At which biaxial strain in the (0001) plane does the strain normal to the plane of ZnBeTeSe (P3m1) come to 0.684 %, within 0.100 %? I tried to answer this with PBEsol calculations in VASP. Only the following settings could be computed: -3, -1.5, +1.5 and +3 %.

I began with −3 %, which gives 1.475 %. So far the value was too high. It is well established that a crystal that is stretched in a plane usually gets thinner across it, so the next setting to try was +1.5 %, and it gave −0.709 %. The linear estimate from the last two runs is about −1.4 %. The nearest setting I can use is −1.5 %, which gives 0.734 %. This falls within the tolerance, and I stopped there.